The question is at which pressure the shortest interatomic distance of PbO2 (rutile) reaches 2.214 Å, within 0.003 Å. Calculations with PBE in the unnamed plane-wave code are used to answer it. No settings other than -2, 0, 9 and 30 GPa could be computed in this series.

A first calculation was made at 0 GPa. It gave 2.207 Å. Since the value so far is too low and pressure usually brings the atoms closer together, the search continued with -2 GPa. This run gave 2.214 Å. The target is thus met within the tolerance, and the search concludes.